## Finding the share of N replaced by S that gives SiGeN2O (P2_1) a target lattice parameter a

This search asks at which share of N replaced by S the lattice parameter a of SiGeN2O (P2_1) reaches 5.521 Å, within 0.005 Å. PBE calculations in CP2K answer it. The data set contains runs at 0, 8.33, 12.5 and 25 % only.

A first run at 0 % returns 5.414 Å. A value that is too low at the outermost setting leaves only one direction open. The search therefore tries 8.33 % next and obtains 5.417 Å. The result approaches the target but stops short, so we push on to 12.5 % and get 5.437 Å. Drawing a straight line through the last two results, we expect the target at about 30.0 %. The run at 25 %, the nearest option, yields 5.522 Å. With this result inside the tolerance, the search is complete.